For GaP (zinc blende), which share of P replaced by N brings the bulk modulus to 168 GPa, give or take 8 GPa? We find out by running PBEsol in VASP. In this set of calculations, runs are possible at 0, 25, 50, 75 and 100 % and nowhere in between.

Starting at 100 %, we obtain 188 GPa.

We started at the edge of the range and landed too high. From here the search can only go one way, so we try 75 %. This gives 147 GPa.

No setting works here. The settings 75 % and 100 % are neighbours, and the target 168 GPa falls between their results without either being close enough. The best we can do is 100 %, at 188 GPa. Interpolating linearly, the target would be hit at about 88 %.